Which of the 12 crystals of space group Cc has an effective hole mass of 1.35 mₑ? A result within 0.04 mₑ is accepted, and the effective hole mass is obtained for each candidate separately from PBEsol calculations in VASP.

The table below lists the band gap of the candidates, taken from earlier calculations.

| candidate | band gap (eV) |
|---|---|
| Zn4SnS6 | 1.18 |
| GaBTeO2 | 0.98 |
| ThPbI2Br4 | 2.73 |
| InSbSe3 | 0.65 |
| RbCdH2I3O | 2.60 |
| Cu2SiSe3 | 0.31 |
| Na4GeO3 | 1.91 |
| Sr2SeSO2 | 1.12 |
| Li2SnTe3 | 0.98 |
| AgHgPS3 | 1.11 |
| CdAgAsS3 | 1.44 |
| Ga3P2N | 1.07 |

The selection is guided by earlier results for crystals of space group Cc, in which a larger band gap mostly accompanies a larger effective hole mass.

1. Na4GeO3 is calculated first. The result is 1.77 mₑ.
2. This is too high, so a crystal with a smaller band gap is taken next: Sr2SeSO2, whose band gap is 1.12 eV. It gives 1.34 mₑ.

Since the target of 1.35 mₑ is met within the tolerance, this crystal is taken as the answer.